At which thickness of a film with (11-20) faces does the band gap of Zn2Cd2SeS3 (R3m) reach 2.2 eV, within 0.1 eV? This is answered with PBEsol calculations in VASP. The available settings are 4, 6, 8 and 10 Å. Runs at other values are not possible.

The first run, at 10 Å, gives 1.7 eV. First run: extreme setting, value too low. Only the settings on one side remain, so 8 Å comes next. Result: 1.8 eV. That moved toward the target without reaching it. Going further, to 6 Å, gives 1.9 eV. The last step went the right way but not far enough, so the next run is at 4 Å, further on. It gives 2.3 eV. With this, the target 2.2 eV is met within the tolerance. The search is complete.